## Minimum direct gap of crystals of three elements: screening for a target value

Which of 17 crystals of three elements has a minimum direct gap of 1.14 eV, within 0.10 eV? The minimum direct gap is calculated with PW91 in GPAW, one candidate at a time. Relaxation of the structures had been done with PBE in advance. Candidates and their mean atomic masses, known in advance:

| candidate | structure | mean atomic mass (u) |
|---|---|---|
| Sc3InO6 | Cm | 34.6 |
| Cd5Te3Se2 | Cm | 110.3 |
| GaAlSb2 | R3m | 85.1 |
| KAuF4 | I4/mcm | 52.0 |
| YAlO3 | cubic perovskite | 32.8 |
| Hf3GeO8 | Cmmm | 61.3 |
| ZnGeN2 | Pna2_1 | 41.5 |
| GaCuO2 | P6_3/mmc | 41.3 |
| BaZrO3 | cubic perovskite | 55.3 |
| ZrHf2O6 | C222 | 60.5 |
| MgSnO3 | R3m | 38.2 |
| ZnSnO3 | R3c | 46.4 |
| LuGa3O6 | Cm | 48.0 |
| SrMg2Bi2 | P-3m1 | 110.8 |
| CdPbS2 | P3m1 | 95.9 |
| Ga2Ge2O7 | C2/c | 36.1 |
| YNiBi | half-Heusler | 118.9 |

Earlier results for crystals of three elements show that those with a higher mean atomic mass mostly have a smaller minimum direct gap. This trend, which holds for crystals of three elements, was used to guide the choice.

For MgSnO3, taken first, the minimum direct gap is found to be 1.51 eV. Since the result is too high, ZnSnO3 follows, its mean atomic mass being higher at 46.4 u. It gives 1.08 eV. Result accepted: ZnSnO3, with 1.08 eV against a target of 1.14 eV, after two runs in all.